Finding the biaxial strain in the (001) plane that gives Ba2HfTiO6 (P4/mmm) a chosen mean nearest-neighbour distance

At which biaxial strain in the (001) plane does the mean nearest-neighbour distance of Ba2HfTiO6 (P4/mmm) reach 2.167 Å within 0.001 Å? Determined by calculations with PBEsol in VASP. Of all settings, only -0.75, 0, +0.75 and +1.5 % can be used for runs.

The first run, at +1.5 %, gives 2.191 Å. As stretching a crystal usually moves its atoms apart, a value that is too high points to +0.75 %. That run gives 2.185 Å. Right direction, not far enough. Next 0 %: 2.176 Å. The last two runs, joined by a straight line, put the target near −0.75 %. At −0.75 %, the closest setting available: 2.167 Å. That matches 2.167 Å within tolerance, and the search stops here, after four runs.